Question: at which biaxial strain in the (001) plane does the strain normal to the plane of Ta (P4_2/mnm) reach −0.699 %, within 0.100 %? Calculations with SevenNet-0 in SevenNet answer it. Only the following settings are available: -1, -0.5, +0.5 and +1 %.

The first run is at −1 %. It gives 1.384 %. Because a crystal that is stretched in a plane usually gets thinner across it and the current value is too high, the next setting to try is −0.5 %. This yields 0.695 %. Draw a straight line through the last two results. It meets the target at roughly +0.51 %. Next run: +0.5 %, giving −0.695 %. This lies within the tolerance. The search ends.

The following table gives each run in the order it was made.

```
strain (%)  normal strain (%)
−1                      1.384
−0.5                    0.695
0.5                    −0.695
```